The surface energy of films that contain potassium: finding a match to a target

The task: find which of 11 films that contain potassium reaches a surface energy of 0.25 J/m², within 0.03 J/m², calculating one candidate at a time with SevenNet-l3i5 in SevenNet. Earlier calculations supply the following values of mean nearest-neighbour distance:

```
candidate          crystal structure    film  mean nearest-neighbour distance (Å)
KAg2SbTe4(100)                 I-42m  11.0 Å                               2.8497
KNaF2(11-20)                    R-3m   7.0 Å                               2.3333
K3BrCl2(001)                    Immm  13.8 Å                               3.1655
KScO2(11-20)                    R-3m   9.6 Å                               2.1959
K2PbPCl(100)                    Cmmm   9.8 Å                               3.0384
KLaHf2O6(100)                  I-42m   8.5 Å                               2.1317
KTiS2(11-20)                    R-3m   3.7 Å                               2.6161
K2Ba3Sr3(11-20)                  R3m   3.5 Å                               4.1089
K4HfCS6(010)                    Imm2   5.7 Å                               2.3792
Cs3K2AgSb2(11-20)               R-3m   9.3 Å                               3.3339
KCaCO3F(11-20)                 P-6m2  10.3 Å                               1.7867
```

Earlier results for films that contain potassium show that those with a larger mean nearest-neighbour distance mostly have lower values of surface energy. This guides the choice. For KNaF2(11-20), the first candidate, the surface energy is 0.41 J/m². This is more than the target, which points toward a larger mean nearest-neighbour distance. KTiS2(11-20), with 2.6161 Å, gives 0.16 J/m². Through the last two results, a straight line meets the target near a mean nearest-neighbour distance of 2.5143 Å. K4HfCS6(010), with 2.3792 Å, is closest of those left and gives 0.26 J/m². The search therefore ends here with the crystal sought.